The formation energy of crystals that contain aluminium: a targeted search

Calculations with PBE in VASP are used to identify which of 15 crystals that contain aluminium has a formation energy of -1.5110 eV/atom, within 0.0900 eV/atom. The candidates are treated one at a time. The following table lists the volume per atom of the candidates, taken from earlier calculations.

| candidate | volume per atom (Å³) |
|---|---|
| La2AlNi7Ge2 (P2/m) | 15.3 |
| Al3NiMo12 (Pmmm) | 15.1 |
| CaZnAl8Co2 (Cmmm) | 17.2 |
| AlIn3 (P4/mmm) | 24.9 |
| ScAlIn2O6 (R3) | 11.6 |
| Al3AsP2 (I-4m2) | 21.7 |
| YAl2Ga3N6 (P3m1) | 12.4 |
| Li3AlNi3O8 (R-3m) | 9.1 |
| AlGaPN (Pc) | 15.7 |
| Al2In6Sb5As3 (C2) | 32.2 |
| AlIn3As2P2 (Cm) | 26.3 |
| Y2AlInN4 (P-4m2) | 15.2 |
| KLuTaAlO6 (P4mm) | 12.0 |
| Zr3Al3C5 (P6_3/mmc) | 12.3 |
| Al5Ag (P2/m) | 16.7 |

In earlier results for crystals that contain aluminium, the volume per atom and the formation energy mostly rise together: a larger volume per atom goes with a higher formation energy. This is used to select candidates. The first candidate is Al5Ag, whose formation energy comes out as -0.0062 eV/atom. This is too high, so a crystal with a smaller volume per atom is taken next: Li3AlNi3O8, whose volume per atom is 9.1 Å³. It gives -1.5427 eV/atom. This candidate meets the target of -1.5110 eV/atom: Li3AlNi3O8 gives -1.5427 eV/atom. The search required two runs.